Task: tune the strain along [111] under uniaxial stress until AlAs (zinc blende) has an isotopically pure lattice thermal conductivity at 300 K of 71.75 W/(m K), within 0.10 W/(m K). All runs are PBEsol in VASP 6.6.1. The available settings are limited to -3, -2, -1 and 0 %, and the answer must be sought among these.

Starting point -2 %, result 73.35 W/(m K). Above target. A second run at -1 % should show the direction. It gives 74.31 W/(m K).

Going by a linear estimate, about -3.7 %. The nearest setting is -3 %, giving 71.78 W/(m K). Close enough to 71.75 W/(m K), so we're done.